**Finding the biaxial strain in the (0001) plane that gives Al2SeS (P-6m2) a target band gap**

This search asks at which biaxial strain in the (0001) plane the band gap of Al2SeS (P-6m2) reaches 1.32 eV, within 0.01 eV. PBE+D3+SOC calculations in SIESTA 5.4.2 answer it. A prior relaxation with PBE+D3(BJ) provides the crystal structures for these calculations. A run is possible at -3.6, -2.4, -1.2 and 0 %, and at no setting in between or beyond.

The first run, at 0 %, gives 1.24 eV. A value that is too low at the outermost setting leaves only one direction open. The search therefore tries -1.2 % next and obtains 1.32 eV. The result is close enough to the target, and no further run is needed.